For Nb2AlC (P6_3/mmc), the biaxial strain in the (11-20) plane that gives a mean nearest-neighbour distance of 2.348 Å, within 0.002 Å, is sought with PET-OMat-S calculations in UPET. Runs can be made at -2, -1, 0, +1 and +2 % and at no other settings.

Run one: 0 %, with 2.365 Å. It is known that stretching a crystal usually moves its atoms apart. With the current value too high, the next setting is -1 %, giving 2.349 Å. The result lies within tolerance, and the search is complete after two runs.